## Energy above the undeformed crystal of Ta (bcc) as a function of shear strain ε_xy

Sought: the shear strain ε_xy that gives Ta (bcc) an energy above the undeformed crystal of 2.0 meV/atom, within 0.3 meV/atom. All runs were made with r2SCAN in the unnamed code. No settings other than +0.29, +0.57, +0.86, +1.14, +1.43, +1.71 and +2 % were considered in the calculations.

At +1.43 %, the first run yields 3.4 meV/atom. The next run used +0.57 %, which gave 0.5 meV/atom. This setting was chosen on the side indicated by physics, since the energy rises as the crystal is deformed further and the preceding value was too high.

The target lies between the results at +0.57 % and +1.43 %, so +1.14 %, which lies between them, is taken next. It gives 2.2 meV/atom. This value lies within the tolerance, so the search was concluded after three runs.